Finding the thickness of a hydrogen-capped film with (111) faces at which C (diamond) reaches a target minimum direct gap

In this protocol the thickness of a hydrogen-capped film with (111) faces is varied until the minimum direct gap of C (diamond), calculated with PBE in GPAW, matches 2.608 eV within 0.010 eV. The setup permits computations at 6.2, 10.3, 14.4 and 18.6 Å, and no further settings are included in the series.

A first calculation at 14.4 Å gives a value of 2.663 eV. Since the value is too high and a single point cannot indicate which way to proceed, a second run at 10.3 Å follows. It gives 2.768 eV. The direction of the last step proved wrong, so a run on the other side, at 18.6 Å, follows. It gives 2.604 eV. This lies within the tolerance around the target of 2.608 eV, so the search ends here after three runs.